At which shear strain between [001] and [110] does the minimum direct gap of CaSe (rock salt) reach 2.854 eV, within 0.007 eV? I ran LDA calculations in PySCF to find out. All structures come from an earlier relaxation with PBEsol. For this check, the available settings are 0, +1.12, +2.25 and +3.38 %, so the answer has to come from one of those.

Starting point +1.12 %, result 2.876 eV. Above target. To see which way to go, the next run is at +3.38 %, with 2.802 eV. A straight line through the last two runs reaches the target at about +1.8 %. The nearest available setting is +2.25 %, which gives 2.840 eV. Neither +1.12 % nor +2.25 % gets within the tolerance, although the target of 2.854 eV lies between their results and the two settings are neighbours. Closest result: 2.840 eV, from +2.25 %. By linear interpolation the target corresponds to about +1.8 %.